Which of 12 crystals that contain scandium has an electronic permittivity of 4.9, within 0.2? The search answers this by calculating one candidate at a time with PBEsol in the unnamed code. The following table gives the band gap of each candidate. The values come from earlier calculations.

| candidate | structure | band gap (eV) |
|---|---|---|
| Sc2GaIn2N5 | C2/m | 1.444 |
| ScGa2N3 | Imm2 | 2.404 |
| YSc2Ga2N5 | R-3m | 0.891 |
| ScAl2N3 | P6_3mc | 3.180 |
| Sc3Ga2InN6 | C2/m | 1.581 |
| Na2LiSc3N3Cl3 | Cm | 3.425 |
| ScTaPb2O6 | P2_1/c | 2.549 |
| Sc2GaInN4 | R-3m | 1.651 |
| Sc4AlGaN6 | C2/m | 0.627 |
| Sc3GaInN5 | R3m | 1.058 |
| Sc2TiSnO7 | Cm | 4.129 |
| ScAl3Ga2N6 | C2/m | 2.872 |

Among crystals that contain scandium, a larger band gap mostly goes with a lower electronic permittivity. The search uses this to pick candidates.

A first calculation for YSc2Ga2N5 yields an electronic permittivity of 9.4. This result is too high. A crystal with a larger band gap is therefore next. This is Na2LiSc3N3Cl3, with a band gap of 3.425 eV. It gives 4.9. The tolerance is met. The search ends after two runs.